Tuning the volume per atom of ZrTi (CsCl type) by pressure

The task is to locate the pressure at which ZrTi (CsCl type) reaches a volume per atom of 18.2 Å³, with a tolerance of 0.1 Å³. Calculations were done with rSCAN in VASP. Runs are available only at 0, 5, 10 and 15 GPa.

First, at 0 GPa: 19.9 Å³.

The value so far is too high. Since pressure lowers the volume per atom, the next run moves to 5 GPa, which gives 18.9 Å³.

A straight line through the last two runs reaches the target at about 8.5 GPa. The nearest available setting is 10 GPa, which gives 18.1 Å³.

That is within tolerance of the target, so the search stops here.